**H17C20N2ClO4 (P1): volume per atom against pressure**

Runs with PET-OMat-S+D3(BJ) in UPET 0.3.1 are used to find the pressure at which H17C20N2ClO4 (P1) reaches a volume per atom of 8.146 Å³. A deviation of up to 0.080 Å³ is accepted. The settings available for runs are 0, 1.5, 3 and 4.5 GPa, and no others.

The first run, at 0 GPa, gives 9.783 Å³.

The current value is too high. The next setting follows from physics, because pressure lowers the volume per atom. We choose 1.5 GPa. It yields 8.990 Å³.

Drawing a straight line through the last two results gives about 3.1 GPa. The nearest setting we can use is 3 GPa. There the value is 8.523 Å³.

The last two runs, joined by a straight line, hit the target near 4.2 GPa. The closest available setting is 4.5 GPa, which gives 8.187 Å³.

This falls within the tolerance of the target value, 8.146 Å³. The search ends after four runs.